Searching crystals that contain magnesium for a target minimum direct gap

We calculate the minimum direct gap of 15 crystals that contain magnesium one by one with PBE in FLEUR until one reaches 1.74 eV within 0.10 eV. Before these calculations, the crystal structures are relaxed with PBEsol. The table below lists the known mean atomic mass of every candidate.

| candidate | structure | mean atomic mass (u) |
|---|---|---|
| Mg2ZnSnO4 | I4mm | 37.09 |
| Mg5ZnO6 | C2/m | 23.57 |
| MgPbSe2 | R-3m | 97.36 |
| KMgAs | P4/nmm | 46.11 |
| CsMgCl3 | R-3m | 52.71 |
| Mg2TeS | P3m1 | 52.07 |
| LuMgAlO4 | I4mm | 41.46 |
| Mg3PCl3 | Pm-3m | 30.03 |
| SrMg2Bi2 | P-3m1 | 110.84 |
| MgHgSe2 | P3m1 | 95.71 |
| MgHfTiPbO6 | F-43m | 55.39 |
| NaMgAs | P4/nmm | 40.74 |
| MgZn3S4 | P3m1 | 43.59 |
| MgCdHgSe3 | P3m1 | 95.70 |
| Mg3AsP | Pmm2 | 35.76 |

Earlier results establish a rule that holds for crystals that contain magnesium: as the mean atomic mass rises, the minimum direct gap mostly falls. This rule steers the search. The search starts at Mg5ZnO6, whose minimum direct gap is 3.90 eV. Since the result is too high, the next candidate has a higher mean atomic mass. We choose MgHfTiPbO6 (55.39 u) and obtain 1.78 eV. The value lies within the tolerance, so this is the crystal in question and no further candidates need checking.